**Biaxial strain in the (0001) plane as a control of the minimum direct gap in Mg2SiGeO6 (R3)**

The aim is the biaxial strain in the (0001) plane that brings the minimum direct gap of Mg2SiGeO6 (R3) to 7.24 eV within 0.03 eV. The calculations use HSE06@PBE in GPAW 26.7.0. All structures used here were relaxed beforehand with PBEsol. Calculations are available only at -3.6, -2.4, -1.2 and 0 %.

A first run at −1.2 % returns 6.87 eV.

A single run leaves the direction open, and the value is below the target. We therefore calculate at 0 % as well and obtain 6.65 eV.

Drawing a straight line through the last two results gives about −3.2 % for the target. At −3.6 %, the nearest setting available, the result is 7.24 eV.

This result lies within the tolerance, which ends the search after three runs.